## Locating a target mean nearest-neighbour distance for CuI (zinc blende) by scanning the share of Cu replaced by Ag

We determine the share of Cu replaced by Ag at which the mean nearest-neighbour distance of CuI (zinc blende) reaches 2.591 Å within 0.007 Å, using WC calculations in SIESTA 5.4.2. Runs are available at 0, 25, 50, 75 and 100 % and at no intermediate values.

Initially, at 0 %, the value is 2.576 Å. Here the first setting, taken from one end of the range, gave too low a result. Consequently, the search moves to 50 %, which gives 2.637 Å. The results at 0 % and 50 % bracket the target. At 25 %, between them, the value is 2.610 Å. Since neither 0 % nor 25 % gives a result within the tolerance, no setting is found, even though these neighbours bracket the target of 2.591 Å. The closest is 0 %, at 2.576 Å. By linear interpolation, the target corresponds to about 11 %.